I have 8 crystals that contain carbon to choose from, and I want one with a minimum optical phonon frequency of 26.1 cm⁻¹ within 1.0 cm⁻¹. I compute the minimum optical phonon frequency for one candidate at a time, with HSE06+D3(BJ) in the unnamed plane-wave code. The candidates are listed below with their known values of mean atomic mass.

\begin{tabular}{lr}
\hline
candidate & mean atomic mass (u) \\
\hline
H4C9N2O (C2/m) & 10 \\
H9C14I (Pnma) & 13 \\
CdH6C2 (P2\_1/c) & 16 \\
C4S3Br4 (P-1) & 42 \\
H4C4NO (C2/c) & 8 \\
H10C15O2 (P-1) & 8 \\
H5C9Cl (P-1) & 10 \\
H3C8NOF2 (P2\_1/c) & 11 \\
\hline
\end{tabular}

Earlier results for crystals that contain carbon show that those with a higher mean atomic mass mostly have a lower minimum optical phonon frequency, and I used this to guide my choice. Starting with H9C14I, I get 19.0 cm⁻¹ for the minimum optical phonon frequency. The value is below the target. I therefore chose H4C4NO, with its lower mean atomic mass of 8 u, and got 58.9 cm⁻¹. A straight line through the last two results puts the target at a mean atomic mass of about 12 u. Of the remaining candidates, H3C8NOF2 comes nearest (11 u), and it gives 38.0 cm⁻¹. None of my three runs produced the crystal I was after. The results and the search rule place its mean atomic mass between 11 u and 13 u, and no untried candidate on my list has a value there. The closest was H9C14I, with 19.0 cm⁻¹.